### Searching crystals that contain rhenium for a wanted value of density

Out of 16 crystals that contain rhenium, the aim was to find one with a density of 19.786 g/cm³, allowing 0.500 g/cm³. Candidates were calculated one after another with PBEsol in the unnamed code. The table below listed the candidates with their mean atomic mass, which was known before the search began.

| candidate | mean atomic mass (u) |
|---|---|
| VReSi4 (C2/m) | 58 |
| ZrTiRe4 (P6_3mc) | 147 |
| Re3Ge (Pm-3n) | 158 |
| LiAuRe2O8 (I-4) | 59 |
| Y2AlRe2Sb (Amm2) | 116 |
| CuAuRe2O8 (I-4) | 63 |
| NbRe2 (I4/mmm) | 155 |
| TaRe2 (CdI2 type) | 184 |
| ZrRe2 (P6_3/mmc) | 155 |
| SrReF6 (R-3m) | 48 |
| ZrTi3Re8 (P3m1) | 144 |
| TiTaRe2 (P4mm) | 150 |
| Ga2Re (P6_3/mmc) | 109 |
| BaReF6 (R-3m) | 55 |
| OsRe3 (Pm-3n) | 187 |
| ReW7 (C2/m) | 184 |

Earlier data on crystals that contain rhenium showed a higher mean atomic mass mostly paired with a higher density. The next candidate was chosen with this in mind.

The first candidate was Ga2Re, whose density came out as 11.408 g/cm³.

The value lay below the target, so the search moved to a higher mean atomic mass. For OsRe3, with 187 u, the calculation gave 21.277 g/cm³.

Being too high, the result led to the choice of TaRe2, a crystal with a lower mean atomic mass of 184 u, which yielded 19.789 g/cm³.

This crystal fell within the tolerance, so the search was complete after three runs.